Calculations with PW91 in SIESTA were used to find the pressure giving Bi (R-3m) a volume per atom of 35.417 Å³, within 0.200 Å³. Runs were possible only at the following settings: 0, 1.5, 3, 4.5 and 6 GPa.

The run at 0 GPa came first and gave 37.110 Å³. The next setting, 3 GPa, was chosen on the side indicated by the fact that pressure lowers the volume per atom, as the value so far was too high. It gave 34.278 Å³. From the last two runs, a linear estimate pointed to about 1.8 GPa. At 1.5 GPa, the nearest setting available, the result was 35.447 Å³. That met the target of 35.417 Å³ within the tolerance, so the search stopped.